Below, 15 crystals that contain phosphorus are examined one at a time until one has a mean nearest-neighbour distance within 0.030 Å of 2.595 Å. Each mean nearest-neighbour distance is calculated with MACE-MPA-0 in MACE.

Each candidate's mean atomic mass is known in advance and appears in the table below.

<table>
<tr><th>candidate</th><th>structure</th><th>mean atomic mass (u)</th></tr>
<tr><td>In4BAsP4</td><td>Imm2</td><td>67</td></tr>
<tr><td>Ti4Al2PC</td><td>P-3m1</td><td>36</td></tr>
<tr><td>LiPTeO6</td><td>Imma</td><td>29</td></tr>
<tr><td>FeNi2PO6</td><td>R3</td><td>30</td></tr>
<tr><td>ZrHfCoP</td><td>P2_1/m</td><td>90</td></tr>
<tr><td>TaNb2P3</td><td>Cmmm</td><td>77</td></tr>
<tr><td>GaIn3As3P</td><td>Amm2</td><td>84</td></tr>
<tr><td>In4AsP3</td><td>P-43m</td><td>78</td></tr>
<tr><td>Sr2ZrHfP4</td><td>P2/m</td><td>71</td></tr>
<tr><td>K3NbAg6P2S12</td><td>I222</td><td>54</td></tr>
<tr><td>BaPd2P2</td><td>P4/mmm</td><td>82</td></tr>
<tr><td>GaIn3Sb2P2</td><td>Amm2</td><td>90</td></tr>
<tr><td>VP2</td><td>C2/m</td><td>38</td></tr>
<tr><td>Ba2ZrHfP4</td><td>P4mm</td><td>84</td></tr>
<tr><td>Ca3BiPO7</td><td>I4mm</td><td>39</td></tr>
</table>

In earlier results for crystals that contain phosphorus, the mean nearest-neighbour distance was mostly larger when the mean atomic mass was higher. The next candidate is chosen with this in mind.

The first candidate is In4BAsP4, whose mean nearest-neighbour distance comes out at 2.459 Å.

Since the value falls short of the target, In4AsP3 was taken next because of its higher mean atomic mass of 78 u. The result is 2.602 Å.

So this is the crystal that was looked for, and no further candidates need to be checked.